Target: a density of 6.15 g/cm³ for Ti2VMoN4 (Cm), within 0.02 g/cm³, set by biaxial strain in the (010) plane. Runs use PBE in VASP. Runs can be performed at 0, +1.2, +2.4 and +3.6 % and at no other setting.

The search begins at 0 %, giving 6.47 g/cm³. With the value too high and given that stretching a crystal usually lowers its density, the next run uses +1.2 %. It gives 6.37 g/cm³. The last two runs, joined by a straight line, reach the target at about +3.8 %. The run at +3.6 %, the nearest setting, yields 6.16 g/cm³. The result is within the tolerance, so the search stops here, after three runs.